Searching among films that contain silicon for a set value of minimum direct gap

This search covers 10 films that contain silicon. The target is a minimum direct gap of 2.5 eV, within 0.1 eV. r2SCAN calculations in the unnamed plane-wave code are run for one candidate at a time. Earlier calculations give the mean nearest-neighbour distance for every candidate. The following table lists them.

```
candidate      crystal structure    film  mean nearest-neighbour distance (Å)
Sr3SiO(001)                 Pnma  14.1 Å                                 2.64
ZnSiO3(11-20)                R-3   7.1 Å                                 1.75
AlSiP3(001)                 Pnma  12.1 Å                                 2.24
Si2GeC(11-20)               P3m1   6.8 Å                                 1.98
ZrSiO4(001)               I4_1/a  13.1 Å                                 1.73
Si6GeC(11-20)                R3m   3.7 Å                                 2.10
TiPdSi2(010)              Pmc2_1   4.8 Å                                 2.43
Si2N2O(010)               Cmc2_1   8.3 Å                                 1.64
Si3As3N(0001)             P6_3/m   3.8 Å                                 2.06
MgSiO3(001)                 C2/m  16.7 Å                                 1.69
```

Earlier results indicate a rule for films that contain silicon. Those with a larger mean nearest-neighbour distance mostly show a smaller minimum direct gap. The search relies on this rule.

The search begins with ZnSiO3(11-20), which gives a minimum direct gap of 3.5 eV.

This is too high. A crystal with a larger mean nearest-neighbour distance is next: Si3As3N(0001), with 2.06 Å. It gives 2.5 eV.

The tolerance is met by this crystal. The search took two runs in total.